**Selecting among crystals that contain aluminium by their minimum direct gap**

Among 9 crystals that contain aluminium, we look for one with a minimum direct gap of 1.995 eV, within 0.100 eV, calculating the minimum direct gap with G0W0@r2SCAN in VASP for one candidate at a time. The geometries used throughout were relaxed beforehand with HSE06, a different method from the one used for the properties.

For guidance we list the known mean atomic mass of each candidate:

| candidate | structure | mean atomic mass (u) |
|---|---|---|
| ZnAl4As4Se | R3m | 55.20 |
| GaAlP2 | P3m1 | 39.66 |
| BaHfAl2O6 | R32 | 46.58 |
| AlGa4InN6 | Cmmm | 42.06 |
| GaAlAs2 | I-42d | 61.64 |
| CaAl4As4Se | R3m | 52.67 |
| AlGa2As2P | Imm2 | 57.87 |
| Sc3Al4GaN8 | Cm | 26.54 |
| Al2BAs3 | Imm2 | 48.26 |

Earlier work on crystals that contain aluminium shows that their mean atomic mass and minimum direct gap mostly move in opposite directions: a higher mean atomic mass tends to mean a smaller minimum direct gap. This informs our choice. The search starts with ZnAl4As4Se, which gives 2.741 eV. The result exceeds the target, which points to a higher mean atomic mass. We therefore take GaAlAs2 (61.64 u) and obtain 1.927 eV. This is close enough to 1.995 eV to satisfy the tolerance, and we take this crystal as the result.